# Search among crystals of space group P2_1 for a given shear modulus

Among 11 crystals of space group P2_1, one is sought whose shear modulus lies within 2.00 GPa of 54.81 GPa. The shear modulus is obtained candidate by candidate from MACE-MPA-0 calculations in MACE.

The table below lists the volume per atom for each candidate, taken from earlier calculations.

| candidate | volume per atom (Å³) |
|---|---|
| Hf2TeSO2 | 16.77 |
| FePdAs2Se2 | 17.54 |
| Ru2SiGe | 13.95 |
| MnMoGe2 | 14.87 |
| CrFeSiGe | 12.45 |
| SiGe4Sn | 24.60 |
| FePdSi2 | 12.21 |
| CoPtSiGe | 14.04 |
| NiRuSi2 | 12.17 |
| CrAlCoSb | 14.82 |
| HfNbNO3 | 11.60 |

For crystals of space group P2_1, earlier calculations indicate that the shear modulus is mostly lower where the volume per atom is larger. The selection of candidates follows this trend.

The search begins with CrFeSiGe, which gives 83.53 GPa. The value lies above the target, so Hf2TeSO2, whose volume per atom of 16.77 Å³ is larger, is calculated next, giving 36.48 GPa. Linear estimation from the last two results points to a volume per atom near 15.09 Å³. MnMoGe2, whose volume per atom is 14.87 Å³, is the closest left, and it gives 58.40 GPa. The search ended without a match. On the results so far and the rule that guided the search, the wanted crystal should have a volume per atom between 14.87 Å³ and 16.77 Å³, but none of the untried candidates falls within that range. The closest result was that of MnMoGe2, at 58.40 GPa.